Picking one of the films that contain niobium by its work function

The goal is a work function of 4.14 eV, within 0.04 eV. The candidates are 11 films that contain niobium. We compute them one by one using PBE in Quantum ESPRESSO 7.5. From earlier calculations, we already know the mean nearest-neighbour distance of each candidate. Here they are.

```
candidate,crystal structure,film,mean nearest-neighbour distance (Å)
HfNb3N4(100),Imm2,4.5 Å,2.044
ZrHfNbN3(100),P2_1/m,11.2 Å,2.147
Nb3CN2(11-20),P-6m2,7.5 Å,2.139
Nb2Co3Ir3(111),–,"9 Å, Co at the surface",2.563
HfNbCN(11-20),R3m,8.0 Å,2.125
NbWCN(11-20),P3m1,5.9 Å,2.093
Nb4PBr(110),P4mm,7.1 Å,2.597
Nb2C(11-20),CdI2 type,7.8 Å,2.121
TaNbC2(11-20),P-6m2,9.3 Å,2.160
NbN(10-10),NiAs type,7.8 Å,2.156
NbAs2(010),C2/m,5.1 Å,2.606
```

For films that contain niobium, a larger mean nearest-neighbour distance mostly goes with a larger work function. That is what earlier results show. So it guides which candidate we pick.

First up is Nb3CN2(11-20), which gives 4.04 eV. The value is below the target. Next comes a crystal with a larger mean nearest-neighbour distance: NbN(10-10), at 2.156 Å. Its result is 3.65 eV. The rule of thumb fails for NbN(10-10). Its result is further from the target. The mean nearest-neighbour distance is only part of the picture. We fell short. So we pick Nb2Co3Ir3(111), which has a larger mean nearest-neighbour distance of 2.563 Å. The result is 4.51 eV. Above target. We go to TaNbC2(11-20), with its smaller mean nearest-neighbour distance of 2.160 Å, and get 4.16 eV. This meets 4.14 eV within the tolerance. So the search has found its crystal.